For HfSiC2 (R3m), the pressure is sought at which the density equals 7.39 g/cm³ to within 0.02 g/cm³. The runs were made in UPET with PET-OMat-S+D3(BJ). The choice of setting is confined to 0, 3, 6 and 9 GPa, as runs cannot be performed anywhere else.

A first run was made at 6 GPa, giving 7.59 g/cm³. The value obtained so far is too high. Since pressure raises the density, the next run is made with 0 GPa, which gives 7.34 g/cm³.

Since the target falls between the values at 0 GPa and 6 GPa, a run at 3 GPa, between the two, was made and gave 7.46 g/cm³. The search is concluded without a suitable setting being found. The target, 7.39 g/cm³, falls between the results for 0 GPa and 3 GPa, but both lie outside the tolerance. The best result is 7.34 g/cm³, obtained with 0 GPa, and the target would be reached at about 1.2 GPa by linear interpolation.